For TiSi2 (Fddd), we search for the pressure that brings the lattice parameter b to 8.191 Å within 0.008 Å. Each run is a PET-MAD-S 1.6 calculation in UPET. For this question the available settings are 0, 1.5, 3 and 6 GPa. Intermediate values cannot be run.

A first run at 1.5 GPa yields 8.175 Å. The result so far is too low, and pressure usually shortens the lattice parameters. On that basis the search continues with 0 GPa, which returns 8.213 Å. Between the neighbouring settings 0 GPa and 1.5 GPa the result crosses the target of 8.191 Å, but neither run is within the tolerance. We therefore report the closer one, 1.5 GPa, with 8.175 Å. A straight line through the two results suggests the target lies at about 0.9 GPa.